The aim is the biaxial strain in the (001) plane at which KPH2SO3 (Cm) has a minimum direct gap of 5.143 eV, to within 0.010 eV. Calculations use LAK in VASP 6.6.1. Runs are restricted to 0, +1, +2 and +3 %, and the search is confined to these settings.

First, +2 %: the run gives 5.226 eV. Since the result is too high and a single run says nothing about direction, 0 % is tried next. The result is 5.387 eV.

The last two runs, joined by a straight line, point to about +3.0 %. At +3 %, the nearest available setting, the result is 5.141 eV. Since the result is within the tolerance, the search ends.